**Screening crystals that contain tantalum for a target mean nearest-neighbour distance**

Among 13 crystals that contain tantalum, the workflow seeks one with a mean nearest-neighbour distance within 0.0400 Å of 2.6405 Å, calculating the mean nearest-neighbour distance with MACE-MPA-0 in MACE for one candidate at a time.

Known mean atomic mass for all candidates:

\begin{tabular}{lrr}
\hline
candidate & structure & mean atomic mass (u) \\
\hline
Ta2SbAsO8 & P1 & 57.2 \\
ScTaPb2O6 & Amm2 & 73.6 \\
TaBi2PO8 & Cm & 63.2 \\
Ti5TaO10 & Amm2 & 36.3 \\
Li2TaVO6 & R3 & 34.2 \\
Zr2TaC3 & P-3m1 & 66.6 \\
Ta5NbV2S12 & P321 & 74.2 \\
TaNb3Sb4 & C2 & 118.3 \\
Ta3Nb2N5 & Amm2 & 79.9 \\
LaTaTe & P4/nmm & 149.2 \\
ZrTa6SiC4 & P-6m2 & 104.4 \\
HfTaMoC3 & P3m1 & 81.9 \\
Lu2TaNbO8 & Immm & 62.6 \\
\hline
\end{tabular}

Earlier results for crystals that contain tantalum indicate that those with a higher mean atomic mass mostly have a larger mean nearest-neighbour distance, and the search uses this.

First, Ta3Nb2N5 is calculated. Its mean nearest-neighbour distance is 2.2182 Å. The result lies below the target, so the search moves to a higher mean atomic mass. TaNb3Sb4, at 118.3 u, gives 2.8061 Å. The last two results give a linear estimate of about 107.5 u for the mean atomic mass, so ZrTa6SiC4, at 104.4 u, is next. It gives 2.3045 Å. The search ended without a match. Based on the results so far and the search rule, the wanted crystal should have a mean atomic mass between 104.4 u and 118.3 u, but no untried candidate falls in that range. The closest result was that of TaNb3Sb4, at 2.8061 Å.